Which thickness of a film with (110) faces brings GaP (zinc blende) to the wanted minimum direct gap?

This report tracks a search: we vary the thickness of a film with (110) faces for GaP (zinc blende) until its minimum direct gap reaches 1.61 eV within 0.01 eV, calculating with PBEsol in Quantum ESPRESSO. At present the workflow accepts just the settings 3.8, 7.7, 11.5 and 15.4 Å.

At 7.7 Å, the first calculation yields 1.71 eV. This is too high, and one run does not show which way to go, so we make a second run at 11.5 Å. It gives 1.64 eV.

The direction is right and the step too small. We go on to 15.4 Å and get 1.61 eV. This falls within the tolerance, which completes the search in three runs.